# Ti (P6/mmm): adjusting the biaxial strain in the (0001) plane to obtain a set mean nearest-neighbour distance

The aim of this part was to find the biaxial strain in the (0001) plane at which the mean nearest-neighbour distance of Ti (P6/mmm) reached 2.6938 Å, within 0.0020 Å. To answer this, calculations were run with PET-OMat-S in UPET 0.3.1. For this question, the available settings were -1.5, -1, -0.5 and 0 %, and each run used one of these values.

The first setting tried was 0 %, and the result was 2.7064 Å. At this point the value was too high. From physics, stretching a crystal usually moves its atoms apart. Following this, -1 % was run next and gave 2.6905 Å.

The target lay between the results at -1 % and 0 %, so the next run was at -0.5 %, between the two. It gave 2.6985 Å. No setting met the tolerance. Neighbouring settings -1 % and -0.5 % gave results on either side of 2.6938 Å, yet both were too far from it. Of the two, -1 % came closest with 2.6905 Å. Interpolating linearly between them gave an estimate of about -0.79 %.